Which of 9 crystals that contain molybdenum has a formation energy of −2.08 eV/atom, within 0.09 eV/atom? The formation energy is calculated with PBEsol in the unnamed plane-wave code, one candidate at a time.

The following table gives the known mean atomic mass for every candidate.

<table>
<tr><th>candidate</th><th>structure</th><th>mean atomic mass (u)</th></tr>
<tr><td>Ti2Al5Mo</td><td>P4/mmm</td><td>41</td></tr>
<tr><td>VMoSiC</td><td>P3m1</td><td>47</td></tr>
<tr><td>CuMoF6</td><td>R-3</td><td>34</td></tr>
<tr><td>WMoSi2C4</td><td>P3m1</td><td>48</td></tr>
<tr><td>TiMo7</td><td>P4/mmm</td><td>90</td></tr>
<tr><td>Co3Ni3Mo2</td><td>Pmmm</td><td>68</td></tr>
<tr><td>Nb2Mo2CN3</td><td>P3m1</td><td>54</td></tr>
<tr><td>TaAlWMo</td><td>F-43m</td><td>122</td></tr>
<tr><td>MgMoF6</td><td>R-3</td><td>29</td></tr>
</table>

The choice of candidate rests on a trend from earlier results for crystals that contain molybdenum. Those with a higher mean atomic mass mostly show a higher formation energy.

1. For the first candidate, WMoSi2C4, the result is 0.19 eV/atom.
2. The result is too high. With a lower mean atomic mass of 29 u, MgMoF6 is next and gives −2.83 eV/atom.
3. A straight line through the last two points reaches the target at a mean atomic mass near 34 u. Closest among the rest is CuMoF6, with 34 u, giving −2.12 eV/atom.

That meets the tolerance. The search ends here after three runs.